Out of 9 crystals of four elements, which one has a minimum direct gap of 0.9 eV within 0.1 eV? Candidates are calculated one at a time with LDA in GPAW 26.7.0 to answer this. The crystal structures were relaxed beforehand with rev-vdW-DF2.

For all candidates the mean atomic mass is known in advance, as shown in the following table.

| candidate | mean atomic mass (u) |
|---|---|
| MgGeTeSe (P-6m2) | 75.9 |
| GaAsP2Te6 (P2_1) | 97.2 |
| GaAsP2S6 (P2_1) | 39.9 |
| WSiP2O8 (Pm) | 33.5 |
| FeTe2C2N2 (C2/m) | 51.9 |
| CdGe2SnO4 (Cm) | 55.0 |
| WMoSeS3 (Pm) | 75.8 |
| GaAsP2Se6 (P2_1) | 68.0 |
| W2Te2SeS (P3m1) | 122.3 |

In earlier results for crystals of four elements, those with a higher mean atomic mass have mostly had a smaller minimum direct gap, and this guides the choice here.

First up is W2Te2SeS, with a result of 0.4 eV. As the result lies below the target, the search continues with MgGeTeSe, where the mean atomic mass is lower at 75.9 u, and obtains 0.8 eV. That matches the target of 0.9 eV, and the search ends after two runs.